The aim here is to find at which strain along [001] under uniaxial stress the density of Cu2SnP2Cl2 (Fmm2) comes to 4.31 g/cm³, within 0.01 g/cm³. I answer this with PBE+D3(BJ) calculations in VASP. Calculations can be carried out only at the following settings: -1.2, 0, +1.2 and +2.4 %.

I began at -1.2 % and obtained 4.39 g/cm³.

Given that stretching a crystal usually lowers its density, and that the value so far was too high, the appropriate next setting was +1.2 %. At this setting I found 4.33 g/cm³.

A straight line through the last two runs reaches the target at about +2.0 %. The nearest available setting is +2.4 %, which gave 4.31 g/cm³.

This lies within the tolerance around the target of 4.31 g/cm³, so I ended the search after three runs.